To find which of 15 crystals that contain gallium comes within 0.10 eV of a band gap of 3.45 eV, I ran PBEsol in ABINIT for one candidate at a time. Earlier calculations already give the volume per atom of every candidate. They are listed below.

\begin{tabular}{lrr}
\hline
candidate & structure & volume per atom (Å³) \\
\hline
AlGaCu2O4 & P-3m1 & 10.38 \\
GaBiAsP & Pmm2 & 27.14 \\
GaB2Sb3 & P3m1 & 21.01 \\
AlGa3Sb4 & P-4m2 & 28.70 \\
GaHO2 & Pnnm & 7.71 \\
GaAl3N4 & P-43m & 10.76 \\
LiGaO2 & Pna2\_1 & 10.75 \\
YAlGaN3 & P2\_1 & 12.74 \\
ScGaAs2 & R-3m & 19.50 \\
GaInAg2Te4 & I-4 & 31.57 \\
GaNi3C & Pm-3m & 10.45 \\
GaAl3As4 & P3m1 & 22.84 \\
GaInSb2 & P-4m2 & 31.52 \\
Ga2O3 & Cmcm & 9.24 \\
GaInTe5 & I-4 & 31.69 \\
\hline
\end{tabular}

Earlier results for crystals that contain gallium show that those with a larger volume per atom mostly have a smaller band gap. I used this to choose the candidates.

LiGaO2 comes first. The calculation gives 3.29 eV.

Below the target. AlGaCu2O4 has a smaller volume per atom, 10.38 Å³, and gives 1.37 eV.

Against the rule of thumb, AlGaCu2O4 moved the value away from the target. The volume per atom evidently does not decide alone. I continued from there. Since the value is too low, the next choice is GaHO2, whose volume per atom is smaller at 7.71 Å³. The result is 3.49 eV.

This is the crystal I was looking for, so the search ends here.